**Exercise: adjusting the biaxial strain in the (100) plane to set the volume per atom of ZrTiSe2S2 (Pm)**

Using VASP 6.6.1 with PBE+D3(BJ), we search for the biaxial strain in the (100) plane at which the volume per atom of ZrTiSe2S2 (Pm) equals 20.78 Å³ within 0.06 Å³. The set of available settings is limited to -1.2, 0, +1.2 and +2.4 %.

Starting at 0 %, we obtain 21.19 Å³. The value so far is too high. Since stretching a crystal usually gives it more volume, the next setting should be -1.2 %, which gives 20.81 Å³. As this falls within the tolerance, we stop the search, having made two runs in total.